In this example we want to find the pressure at which the band gap of Na3SbSe4 (I-43m) comes to 1.43 eV, within 0.02 eV. We answer this with calculations using TASK in GPAW. It is important to know that the atomic positions and cell shapes came from an earlier relaxation with PBEsol. Only 0, 1.5, 3, 4.5 and 6 GPa are available as settings for the runs, and any answer must be chosen from among them.

We begin with a first run at 0 GPa, which gives 1.70 eV. Since the first run sat at the edge of the available settings and its value was too high, all remaining candidates lie on one side. Of these, 1.5 GPa comes next, and it gives 1.58 eV. From a linear estimate based on the latest two runs, the target should be reached at about 3.4 GPa. We choose 3 GPa as the nearest setting and obtain 1.50 eV. The last two runs define a straight line that crosses the target at around 4.3 GPa. At 4.5 GPa, the closest setting to that, the result is 1.43 eV. This is close enough to 1.43 eV to count as a match, so no further runs are needed. In total we made four runs.